**Pressure needed for a chosen lattice parameter a in Cu3Au4PdSn4 (C2/m)**

Which pressure brings the lattice parameter a of Cu3Au4PdSn4 (C2/m) to 5.751 Å within 0.007 Å? Runs with PET-OMat-S in UPET 0.3.1 answer this. Calculations exist for 0, 1.5, 3 and 6 GPa and for no other settings.

At 0 GPa, the first run gives 5.888 Å. The current value is too high, and pressure usually shortens the lattice parameters. We therefore try 3 GPa and get 5.812 Å. The linear estimate is about 5.4 GPa. We use 6 GPa, the nearest setting, and obtain 5.748 Å. This lies within the tolerance of the target. The search took three runs.